I sought the pressure at which the change in volume per atom of Cd2HgSeS2 (P3m1) reaches -3.2 % within 0.1 %, using AM05 calculations in Quantum ESPRESSO. Calculations can be carried out only at the following settings: 0.5, 1, 1.5 and 2 GPa.

The initial calculation at 1.5 GPa resulted in -2.5 %. The result is too high, but one point cannot show the direction of change, so I added a run at 0.5 GPa. This gave -0.9 %.

The last two runs, joined by a straight line, point to about 1.94 GPa. At 2 GPa, the closest available setting, I obtained -3.2 %. This lies within the tolerance around the target of -3.2 %, so I ended the search after three runs.